We search 16 crystals of three elements for a band gap of 4.729 eV within 0.200 eV, running PBE in GPAW with local orbitals for one candidate after another. Structure relaxation was done earlier, with r2SCAN. Known values of the mean atomic mass for the candidates:

| candidate | structure | mean atomic mass (u) |
|---|---|---|
| Sc6VTe2 | P-62m | 64.0 |
| TiSn2O6 | C2 | 42.4 |
| Zr6GaTe2 | P-62m | 96.9 |
| Si2Ge3Sn | Cm | 65.5 |
| HgPt2Te3 | P-3m1 | 162.3 |
| ScInN2 | P3m1 | 46.9 |
| SnPb3Se4 | P4/mmm | 132.0 |
| Be4TeSe3 | P-43m | 50.1 |
| SiGe3O8 | C2 | 31.2 |
| InCu4Bi | P-6m2 | 96.3 |
| NaIO4 | I4_1/a | 35.6 |
| HgPt2S3 | P-3m1 | 114.5 |
| BAsO4 | I-4 | 25.0 |
| CaZn2Sb2 | P-3m1 | 82.9 |
| AlGa5As6 | Cm | 68.8 |
| CaCd2P2 | P-3m1 | 65.4 |

In earlier results for crystals of three elements, the band gap is mostly smaller where the mean atomic mass is higher. The search relies on this within these crystals.

1. The first candidate is SnPb3Se4, with a band gap of 0.000 eV.
2. Since the value is too low, we choose BAsO4, whose mean atomic mass is lower at 25.0 u. The result is 4.858 eV.

With this result, the sought crystal is found and the search is complete.